Search among hafnium vacancies for a specified defect formation energy

Among 8 hafnium vacancies, a crystal with a defect formation energy of 17.4 eV (tolerance 0.2 eV) is sought. Candidates are calculated one after the other with PBEsol using VASP.

Earlier calculations have given the maximum shift of a host atom for every candidate. These values are collected below.

| candidate | crystal structure | defect | max. shift of a host atom (Å) |
|---|---|---|---|
| Hf2Ti4C3N3 | Cm | Hf vacancy (next to 2 C and 4 N), cell of 35 atoms | 0.129 |
| Ba2SrHf3O9 | Cmmm | Hf vacancy (site 1 of 2), cell of 29 atoms | 0.266 |
| Hf2Mo2C3 | R3m | Hf vacancy (3-fold site), cell of 27 atoms | 0.132 |
| Hf2Si3C5 | P3m1 | Hf vacancy (site 1 of 2), cell of 29 atoms | 0.210 |
| ZrHf2TiN4 | R3m | Hf vacancy (site 1 of 2), cell of 31 atoms | 0.111 |
| HfMoPb2S4 | P-6m2 | Hf vacancy, cell of 31 atoms | 0.178 |
| HfNi2Si2 | I4/mmm | Hf vacancy, cell of 24 atoms | 0.081 |
| HfV2 | cubic Laves | Hf vacancy, cell of 23 atoms | 0.185 |

Earlier results for hafnium vacancies show that a larger maximum shift of a host atom mostly goes with a higher defect formation energy. This is used to guide the choice of candidates. The first crystal calculated is the Hf vacancy in Hf2Mo2C3, with a defect formation energy of 4.3 eV. Since the result is too low, a larger maximum shift of a host atom is required. The candidate the Hf vacancy in Ba2SrHf3O9 (0.266 Å) gives 17.5 eV. The crystal looked for is thus identified, its result matching the target of 17.4 eV.